### Searching crystals of four elements for a target effective electron mass

Among 10 crystals of four elements, we look for one with an effective electron mass of 0.632 mₑ, within 0.060 mₑ. Each candidate is calculated in turn with PBEsol in Quantum ESPRESSO 7.5.

The candidates and their band gaps, as found in earlier calculations, are these:

```
candidate	band gap (eV)
Mg2ZrTiO6 (Fm-3m)	1.2
AlGa2P2N (Imm2)	0.4
Ca2ZrTiO6 (Fm-3m)	2.5
BaSrSi2N4 (Cmc2_1)	2.8
Sc2AlInO6 (P-6m2)	2.5
Hf2TiSiO8 (I-4m2)	3.8
Sr2ZrHfO6 (Amm2)	3.6
HfSi3PbO9 (P-6c2)	3.7
Zn3Be2Se2S3 (R3m)	2.0
YAlGa2P4 (Pm)	0.8
```

For crystals of four elements, previous calculations show a trend: the band gap and the effective electron mass mostly rise together. A larger band gap therefore suggests a larger effective electron mass.

1. Starting with YAlGa2P4, we obtain an effective electron mass of 0.118 mₑ.
2. The result is below the target. We turn to Zn3Be2Se2S3, whose band gap is larger at 2.0 eV, and obtain 0.210 mₑ.
3. The last value is too low. A larger band gap points to BaSrSi2N4, at 2.8 eV, which gives 0.431 mₑ.
4. Based on a straight line through the last two values, the target lies at a band gap of approximately 3.5 eV. The closest candidate not yet calculated is Sr2ZrHfO6, at 3.6 eV, and its result is 0.667 mₑ.

This result lies within the tolerance, which identifies the crystal being searched for.